## Screening of crystals that contain germanium by Debye temperature

The task is to find a crystal with a Debye temperature of 623.33 K, within 10.00 K, among 11 crystals that contain germanium. Calculations run one by one with PET-OMAD-S in UPET 0.3.1.

Earlier calculations give the volume per atom for every candidate. These values are listed here.

| candidate | volume per atom (Å³) |
|---|---|
| Ta2SiGe (Pmmm) | 15.9 |
| MgGa2GeN4 (I-4) | 11.5 |
| GaCu6Ge (Pmm2) | 12.1 |
| Ge9Sn (Cm) | 23.9 |
| SiGe2 (C2/m) | 21.7 |
| Si5Ge (I-4m2) | 20.4 |
| SiGe2 (fluorite) | 19.1 |
| CaAgGe (P-62m) | 20.7 |
| VWSi3Ge (Amm2) | 13.4 |
| NbWSi2Ge2 (Cm) | 14.6 |
| Si4GeSn2C5 (Cm) | 13.5 |

For crystals that contain germanium, earlier results link volume per atom and Debye temperature. A larger volume per atom mostly means a lower Debye temperature. The next candidate is chosen on that basis. First: Ge9Sn. Result: 290.90 K. Too low. So the next pick has a smaller volume per atom. NbWSi2Ge2, with 14.6 Å³, gives 507.56 K. That is too low. Next comes a crystal with a smaller volume per atom: MgGa2GeN4, at 11.5 Å³. It gives 614.07 K. This is the crystal the search was for. The search ends.